### Step by step: choosing the thickness of a film with (100) faces for a wanted work function in Si2GeC (P-4m2)

Our goal was a work function of 4.610 eV, within 0.020 eV, for Si2GeC (P-4m2). The question was which thickness of a film with (100) faces gave this, and we found out by calculation with PBE+D3(BJ) in GPAW. Before these calculations, the crystal structures had been relaxed with PBEsol. We could only run calculations at 5.2, 8.7, 12.2 and 15.6 Å, so we limited the search to these settings.

We started at 8.7 Å and got 4.381 eV.

The result was too low. With only one point we could not know which way to go, so a second run at 12.2 Å followed. It gave 4.270 eV.

That step took us away from the target. We went the other way, to 5.2 Å, and got 4.612 eV.

This met the target of 4.610 eV within the tolerance, so we stopped.